To find the biaxial strain in the (111) plane that brings the volume per atom of Si5Ge3 (P-43m) to 20.6 Å³ (within 0.1 Å³), a series of Tersoff calculations was run in LAMMPS 22 Jul 2025. Only the following settings can be checked: -2.4, -1.2, 0, +1.2 and +2.4 %.

A first calculation at 0 % returns 21.0 Å³. At this stage the value is too high. Given that stretching a crystal usually gives it more volume, -2.4 % is the setting to try. It returns 20.2 Å³. From the last two points, a linear estimate places the target at about -1.2 %. The run at -1.2 %, the closest setting, returns 20.6 Å³. The result meets the target (20.6 Å³) within tolerance. Search complete.